The task is to find, among 9 point defects in crystals that contain arsenic, one with a defect formation energy of 3.182 eV, to within 0.100 eV. Each candidate needs its own PBEsol calculation in GPAW.

Previous calculations supply the maximum shift of a host atom of all candidates, listed below.

| candidate | crystal structure | defect | max. shift of a host atom (Å) |
|---|---|---|---|
| Al2In4SbAs5 | Cm | In-on-Al antisite (next to 4 As), cell of 36 atoms | 0.146 |
| AlGaSbAs | P3m1 | As-on-Sb antisite, cell of 36 atoms | 0.145 |
| B12BiSb2As3P6 | Pm | B vacancy (site 7 of 9), cell of 23 atoms | 0.243 |
| Al3AsP2 | P3m1 | P interstitial, −1.2% biaxial strain in the (0001) plane, cell of 25 atoms | 0.798 |
| Ga5InAs6 | Pmm2 | Ga vacancy (site 1 of 3), cell of 23 atoms | 0.369 |
| Ga3In3Sb2As4 | Cm | In-on-Ga antisite (next to 3 As and 1 Sb), cell of 24 atoms | 0.128 |
| Na2MgZnAs2 | P-4m2 | H interstitial, −2% biaxial strain in the (001) plane, cell of 25 atoms | 0.148 |
| Al2GaAs3 | Cm | As vacancy (site 3 of 6), cell of 35 atoms | 0.550 |
| Al3Tl3SbAs2P3 | P31m | As vacancy, cell of 35 atoms | 0.977 |

The choice follows a trend from earlier results for point defects in crystals that contain arsenic. Where the maximum shift of a host atom is larger, the defect formation energy is mostly higher as well. The In-on-Al antisite in Al2In4SbAs5 comes first, with a defect formation energy of 0.413 eV. The value is too low. Next is the P interstitial in Al3AsP2, whose maximum shift of a host atom of 0.798 Å is larger, and the result is 3.210 eV. The value is close enough to 3.182 eV, so this crystal is the answer.